Which of 8 crystals of space group P3m1 has a maximum zone-centre phonon frequency without LO shift of 734 cm⁻¹, within 20 cm⁻¹? To answer this, PBE calculations in Quantum ESPRESSO 7.5 were run for one candidate at a time.

The bulk modulus of each candidate was known from earlier calculations and is listed below.

| candidate | bulk modulus (GPa) |
|---|---|
| LuBiO3 | 134.1 |
| Ca2Zn2SeS3 | 46.0 |
| MgGeN2 | 127.4 |
| ZnCdSeS | 52.3 |
| Ga3AlN4 | 179.2 |
| BeCd2SeS2 | 57.2 |
| Hg3SeS2 | 46.7 |
| MoSi3C4 | 214.1 |

The search drew on earlier results for crystals of space group P3m1, in which a higher bulk modulus mostly coincided with a higher maximum zone-centre phonon frequency without LO shift. The first calculation, for MoSi3C4, returned 819 cm⁻¹. The result lay above the target. The next candidate, Ga3AlN4, had a lower bulk modulus (179.2 GPa) and gave 742 cm⁻¹. This was the crystal sought, and the search for 734 cm⁻¹ ended after two runs.